Finding a crystal of the required effective electron mass among crystals of three elements

Which of these 8 crystals of three elements comes to an effective electron mass of 0.470 mₑ within 0.008 mₑ? Candidates are taken one at a time, with PBEsol calculations in FLEUR. Before these calculations, all structures were relaxed with PBE.

From earlier work, the band gap of each candidate is as follows.

| candidate | band gap (eV) |
|---|---|
| Al4P3N (P-43m) | 0.46 |
| Li2PdH4 (I4/mmm) | 1.25 |
| InBN2 (P3m1) | 0.76 |
| AlInO3 (R-3c) | 1.92 |
| KTaO3 (cubic perovskite) | 2.07 |
| SrHfO3 (cubic perovskite) | 3.67 |
| KInTe2 (I4/mcm) | 0.96 |
| Si3SnO8 (Immm) | 3.20 |

The choice is steered by earlier results for crystals of three elements, in which band gap and effective electron mass mostly rise together, a larger band gap going with a larger effective electron mass.

A first run on Al4P3N returns an effective electron mass of 0.206 mₑ. As the result is below the target, the next candidate should have a larger band gap. SrHfO3, at 3.67 eV, comes out at 0.472 mₑ. This is the crystal we were looking for, so the search stops here.